For CdMoTeO6 (single layer), the question is what biaxial strain in its plane gives a film height of 7.813 Å, within 0.005 Å. Runs at different settings were calculated in UPET 0.3.1 with PET-OMat-S+D3(BJ). No settings other than 0, +0.5, +1 and +1.5 % can be used in the calculations.

The value at 0 %, the first setting tried, is 7.874 Å. Since the first result was too high and it came from the setting at the very end of the range, the search had to move in the only direction left. This led to +1 %, which gave 7.811 Å. This result is close enough to the target of 7.813 Å, and the search stops after two runs. If the runs are interpolated, the setting for exactly 7.813 Å comes out as about +0.968 %.